**Finding the biaxial strain in the (0001) plane that gives Ti (hcp) a chosen density**

The task is to find the biaxial strain in the (0001) plane at which Ti (hcp) has a density of 4.810 g/cm³, within 0.010 g/cm³. The calculations are carried out with r2SCAN in the unnamed plane-wave code. Calculations can only be run at the following settings: -3.6, -2.4, -1.2 and 0 %.

The first calculation is made at 0 % and gives 4.594 g/cm³. At this stage the value is too low. We know that stretching a crystal usually lowers its density, so we move to -2.4 % and obtain 4.732 g/cm³. A straight line through the last two runs reaches the target at about -3.8 %. The nearest available setting is -3.6 %, which gives 4.803 g/cm³. That is within the tolerance, so the search finishes after three runs.